Among 10 sheets that contain tin, the aim is an effective electron mass of 0.78 mₑ within 0.03 mₑ. Candidates are calculated one after another with r2SCAN+rVV10 in VASP. From earlier calculations, the band gap of every candidate is already known, as listed below.

| candidate | form | band gap (eV) |
|---|---|---|
| Ge5Sn3Se4S4 | single layer | 1.0 |
| PtSnSe2S2 | 3 layers | 1.2 |
| SnPS3 | single layer | 1.9 |
| SnPbTe2 | 2 layers | 0.6 |
| ZnGeSn2O4 | 2 layers | 1.4 |
| SnSe2 | single layer | 1.1 |
| PtSn2Se3S3 | single layer | 1.2 |
| SnBiSbTe4 | single layer | 0.9 |
| Sn2SeS3 | single layer | 1.4 |
| HfSnO3 | 2 layers | 2.7 |

Earlier results for sheets that contain tin show that those with a larger band gap mostly also have a larger effective electron mass. This guides the choice of candidates.

For SnSe2, the first candidate, the result is 0.32 mₑ.

Too low. Moving to a larger band gap, the next choice is SnPS3 (1.9 eV), which yields 0.78 mₑ.

SnPS3 meets the target with 0.78 mₑ, after two runs.